For LuSc3Al2Ga2O12 (R3), I want the strain along [0001] under uniaxial stress that puts the minimum direct gap at 4.31 eV, within 0.01 eV. The runs use PBE in the unnamed plane-wave code. Only the settings -1.2, 0, +1.2 and +2.4 % can be calculated here.

At +2.4 %, the first result is 4.17 eV. The first run uses the setting at one end of the range and gives a value that is too low. Only settings on one side remain, so 0 % comes next. It gives 4.40 eV. A linear estimate from the last two runs puts the target near +0.9 %, so I run at +1.2 %, the closest available setting. It gives 4.31 eV. It meets the target of 4.31 eV within the tolerance, so I made no further runs.

All runs mentioned so far are summarized below, in the order they were done.

```
strain (%)  minimum direct gap (eV)
2.4                            4.17
0                              4.40
1.2                            4.31
```